Calculations with MACE-MPA-0 in MACE are used to identify, among 15 crystals of space group P4/mmm that contain selenium, a crystal with a volume per atom of 27.69 Å³, within 0.60 Å³. Candidates are taken one at a time. The following table gives the known mean atomic mass of every candidate.

| candidate | mean atomic mass (u) |
|---|---|
| Mg4As2Se | 47 |
| La2Ti2SeO5 | 53 |
| TiCdSeO2 | 54 |
| NaBiSe2 | 97 |
| W2SeO9 | 49 |
| Na3SeS2 | 35 |
| ZrCdSeO2 | 63 |
| MgPbSeS | 86 |
| Cd2Sn2Te3Se | 116 |
| Pb4Te3Se | 161 |
| CuGe3TeSe3 | 81 |
| Zr3HfSe8 | 90 |
| Cd4Te3Se | 114 |
| Ge4Te3Se | 94 |
| CaTiSeO2 | 40 |

In selecting candidates, use was made of the observation that crystals of space group P4/mmm that contain selenium with a higher mean atomic mass mostly have a larger volume per atom, according to earlier results. Starting with Pb4Te3Se, the calculated value is 34.19 Å³. The result lies above the target, so Cd2Sn2Te3Se, whose mean atomic mass is lower at 116 u, is calculated next. It yields 29.44 Å³. A linear estimate from the last two results places the target near a mean atomic mass of 99 u. The closest remaining candidate is NaBiSe2 (97 u), which gives 26.49 Å³. The straight line through the two latest results indicates a mean atomic mass of about 105 u. Among those left, Cd4Te3Se, at 114 u, is nearest. It yields 27.77 Å³. With a value of 27.77 Å³, Cd4Te3Se meets the target of 27.69 Å³. The search required four runs.